Question: which thickness of a film with (110) faces gives GaSb (zinc blende) a minimum direct gap of 2.07 eV, to within 0.03 eV? Runs with GPAW 26.7.0 at the PBE0@PBE level settle it. Prior to these runs, each structure was relaxed with LDA. Runs are available only at 4.3, 8.6, 12.8 and 17.1 Å.

First result: 2.33 eV, at 8.6 Å. The value is too high. With only one point, the direction is unclear, so we try 17.1 Å, which gives 1.94 eV. The results at 8.6 Å and 17.1 Å enclose the target. At 12.8 Å, between them, we get 2.06 eV. That is within tolerance, so no further run is needed. The search took three runs.

The table lists every run above in order.

```
thickness (Å)  minimum direct gap (eV)
8.6                               2.33
17.1                              1.94
12.8                              2.06
```